Determination of the biaxial strain in the (0001) plane that sets the in-plane stress of GaBAsN (P-6m2)

The task is to find the biaxial strain in the (0001) plane at which the in-plane stress of GaBAsN (P-6m2) reaches −5.93 GPa, within 0.60 GPa. This is determined by calculations with LDA in VASP. Calculations are available only at the following settings: -1, -0.5, +0.5 and +1 %.

At +0.5 %, the calculated value is 2.73 GPa. More stretching needs more tensile stress, and the value so far is too high. The next run accordingly uses −1 % and yields −5.94 GPa.

The deviation from the target is within the tolerance, which ends the search. By interpolation between the calculated points, exactly −5.93 GPa corresponds to roughly −0.998 %.